Candidates from a set of 9 films that contain cadmium are calculated one at a time with PBEsol in VASP, until one shows an electron affinity of 4.49 eV within 0.03 eV. Earlier calculations provide the band gap for every candidate, as the following table shows.

| candidate | crystal structure | film | band gap (eV) |
|---|---|---|---|
| MgZn2Cd2Te5(010) | Imm2 | 8.9 Å | 1.662 |
| MgCdSeS(11-20) | R3m | 6.2 Å | 2.156 |
| Na2CdSnTe4(100) | I-42m | 4.1 Å | 1.325 |
| CdHgS2(100) | Pmn2_1 | 8.3 Å | 1.371 |
| CdSe(11-20) | wurtzite | 8.6 Å | 1.557 |
| Cd2SeS(10-10) | P6_3mc | 11.0 Å | 0.867 |
| ZnCd2Hg2S5(100) | Imm2 | 6.1 Å | 1.221 |
| Zn3Cd2Se2S3(11-20) | R3m | 6.0 Å | 2.097 |
| Zn3Cd2S5(11-20) | R3m | 3.9 Å | 2.602 |

The choice follows a trend from earlier results for films that contain cadmium: those with a larger band gap mostly show a smaller electron affinity.

The first candidate, Na2CdSnTe4(100), gives 4.17 eV. To bring the value up, we select Cd2SeS(10-10), whose band gap of 0.867 eV is smaller, and obtain 4.74 eV. The last two results place the target at a band gap of about 1.068 eV on a straight line. Nearest among the remaining crystals is ZnCd2Hg2S5(100) (1.221 eV), which gave 4.43 eV. Search terminated without result. From the results so far and the search rule, the sought crystal should have a band gap between 0.867 eV and 1.221 eV. None of the untried candidates falls in this interval. Closest value obtained: 4.43 eV, for ZnCd2Hg2S5(100).